I looked for a crystal with a formation energy of −2.3798 eV/atom, within 0.1000 eV/atom, among 10 crystals of space group R32, working through them one at a time with PBE in GPAW.

For each candidate, the mean nearest-neighbour distance is known from earlier calculations. Here they are:

| candidate | mean nearest-neighbour distance (Å) |
|---|---|
| Li5As | 2.760 |
| SrSnBi2O6 | 2.142 |
| TaRu11 | 2.648 |
| SrSc2SnO6 | 2.046 |
| Ba3Al3SiGe2 | 2.873 |
| SrAl2SnO6 | 1.985 |
| Zr3Te2S | 2.810 |
| BaTiAl2O6 | 1.937 |
| Ag3SI | 2.647 |
| Mo3PC2 | 2.247 |

Earlier results for crystals of space group R32 show that those with a larger mean nearest-neighbour distance mostly have a higher formation energy, and I used this to guide the choice.

The first candidate was Zr3Te2S, with a formation energy of −1.0643 eV/atom.

Being too high, the result pointed to a crystal with a smaller mean nearest-neighbour distance. That was Mo3PC2, at 2.247 Å, with a result of −0.1512 eV/atom.

The rule of thumb failed for Mo3PC2, whose result lay further from the target, so the mean nearest-neighbour distance alone does not settle it. The search continued from that point. To bring the value down, the next candidate needed a smaller mean nearest-neighbour distance, so I took BaTiAl2O6 (1.937 Å), which gave −2.6198 eV/atom.

On a straight line through the previous two points the target falls at a mean nearest-neighbour distance of about 1.967 Å. Taking the nearest candidate left, SrAl2SnO6 (1.985 Å), gave −2.3828 eV/atom.

That makes this crystal the one being looked for, and the search stops here.